To determine the pressure at which N (Pa-3) attains a minimum direct gap of 8.903 eV, within 0.040 eV, a series of HSE06+D3 calculations was carried out in VASP. Calculations are available only at 0, 1.5, 3 and 4.5 GPa, so the search is confined to these settings.

At 0 GPa, the initial run yields 9.608 eV.

With the first run placed at one end of the range of settings and its result too high, the remaining candidates all lay on one side, and the following run, at 3 GPa, gave 9.072 eV.

The straight line connecting the two latest results crosses the target at about 3.9 GPa, and the nearest available choice, 4.5 GPa, gives 8.905 eV.

This is close enough to the target of 8.903 eV, and the search ended after three runs.